Calculations with PBEsol in the unnamed code, made one candidate at a time, are used to find which of 10 films with (10-11) faces that contain silver reaches a work function of 4.55 eV, within 0.06 eV. The table that follows sets out the mean nearest-neighbour distance for each candidate, taken from earlier calculations.

```
candidate          crystal structure                     film  mean nearest-neighbour distance (Å)
Ag2Pd7(10-11)                  P-31m                   10.6 Å                               2.6916
Ag6Au7(10-11)                   R-3m                    9.3 Å                               2.7457
Ag(10-11)                   P6_3/mmc                    6.6 Å                               2.8135
AgAu4(10-11)                    R-3m                    7.4 Å                               2.7971
Ag4Au2Pd21(10-11)                  –  11 Å, Au at the surface                               2.6942
Ag3Au2(10-11)                   R-3m                    9.9 Å                               2.8064
LiAg3(10-11)                P6_3/mmc                   10.1 Å                               2.7295
Cd2Ag4Pd21(10-11)                  –  11 Å, Cd at the surface                               2.6970
AgSnBi(10-11)                   R-3m                   11.5 Å                               2.8483
ThAg2(10-11)                  P6/mmm                   10.3 Å                               2.8808
```

Earlier results for films with (10-11) faces that contain silver show that those with a larger mean nearest-neighbour distance mostly have a smaller work function, which helps to guide the choice.

The first candidate is AgSnBi(10-11), with a work function of 4.29 eV.

Too low, so we turn to a smaller mean nearest-neighbour distance, choosing Ag(10-11) (2.8135 Å), which gives 4.57 eV.

That settles it: this is the crystal that meets the target of 4.55 eV.